## Screening films with (001) faces for a target ionisation energy

Which of the 9 films with (001) faces reaches an ionisation energy of 8.234 eV, within 0.100 eV? To answer this, HSEsol calculations in VASP are run for one candidate at a time. Structures used here come from an earlier relaxation with PBEsol.

Listed below is the band gap of every candidate, as obtained in earlier calculations.

| candidate | crystal structure | film | band gap (eV) |
|---|---|---|---|
| RhAsTe(001) | P2_13 | 6.2 Å | 0.768 |
| SiGe(001) | Pmma | 5.5 Å, H-capped | 2.659 |
| SrS(001) | – | 15 Å, Sr at the surface | 3.312 |
| Mg4Sb2O(001) | I4/mmm | 21.6 Å | 0.261 |
| HfO2(001) | P2_1/c | 10.3 Å | 5.259 |
| TiGe2O6(001) | C2 | 5.8 Å | 4.144 |
| In3Au2I5(001) | – | 12 Å, Au at the surface | 1.667 |
| TaInO4(001) | P2/c | 10.3 Å | 4.309 |
| SnPb2S3(001) | Immm | 12.4 Å | 1.045 |

In earlier results for films with (001) faces, the ionisation energy is mostly higher where the band gap is larger. This is used to choose the next candidate.

The first candidate is SrS(001), with an ionisation energy of 5.254 eV. The value lies below the target, so the search turns to a larger band gap and takes TaInO4(001), at 4.309 eV. This gives 7.935 eV. Since the result is below the target, the next candidate has a larger band gap. The choice is HfO2(001) (5.259 eV), which gives 8.257 eV. This crystal is the one the search was looking for, found after three runs.